Finding the biaxial strain in the (001) plane that gives Au (fcc) a wanted mean nearest-neighbour distance

Question: at what biaxial strain in the (001) plane is the mean nearest-neighbour distance of Au (fcc) equal to 2.9368 Å, within 0.0030 Å? Method: PET-OMat-S calculations with UPET. Only the settings -2.25, -1.5, -0.75 and 0 % are available for runs.

At -1.5 %, the first result is 2.8943 Å.

So far the result is too low. We know that stretching a crystal usually moves its atoms apart, so we move to 0 % and get 2.9384 Å.

That is close enough to the target of 2.9368 Å, and we are done after two runs.

For exactly 2.9368 Å, interpolation between the runs gives about -0.054 %.